At what strain along [110] under uniaxial stress does the uniaxial stress of InP (zinc blende) come to -1.94 GPa, within 0.20 GPa? To find out, we ran TPSS calculations in VASP at several settings. Because runs can only be done at -2.4, -1.2, +1.2 and +2.4 %, the question has to be settled at one of these settings.

The search begins at +1.2 %, where the value is 0.97 GPa. Our current value is too high. Physics points the way here: more stretching needs more tensile stress. Following that, we moved to -2.4 % and obtained -2.08 GPa. With that, the result sits within the tolerance of the target, and the search closes after two runs. An interpolation between the runs places the exact value of -1.94 GPa at about -2.23 %.